Candidates for a target maximum zone-centre phonon frequency without LO shift among crystals that contain sulfur

Question: which of 12 crystals that contain sulfur has a maximum zone-centre phonon frequency without LO shift of 700.5 cm⁻¹, within 10.0 cm⁻¹? The maximum zone-centre phonon frequency without LO shift is calculated with PET-MAD-S 1.6 in UPET 0.3.1, one candidate at a time. For all candidates the mean atomic mass is available in advance, as listed below.

| candidate | structure | mean atomic mass (u) |
|---|---|---|
| Zn5TeSe2S2 | R3m | 67.66 |
| CdZnS2 | Pmc2_1 | 60.48 |
| Zn4SO7 | F-43m | 33.80 |
| Na2WS4 | spinel | 51.15 |
| Hg4Te3S | P-4m2 | 152.15 |
| InAgTeS | I2_12_12_1 | 95.59 |
| GaBiTeS2 | Imm2 | 94.08 |
| SnBi2Te2S2 | I-4m2 | 122.28 |
| In2S3 | R-3c | 65.16 |
| Mg2SeS | Pmn2_1 | 39.91 |
| Zr2HfPb3S9 | Cmmm | 84.74 |
| BeAg2GeS4 | I-42m | 53.20 |

Trend for crystals that contain sulfur from earlier results: higher mean atomic mass, mostly lower maximum zone-centre phonon frequency without LO shift. The search follows this trend.

First, Hg4Te3S is calculated, giving 202.7 cm⁻¹.

The result is too low. Zn4SO7, with a lower mean atomic mass of 33.80 u, follows and gives 706.1 cm⁻¹.

This crystal satisfies the tolerance for the target value 700.5 cm⁻¹, which ends the search after two runs.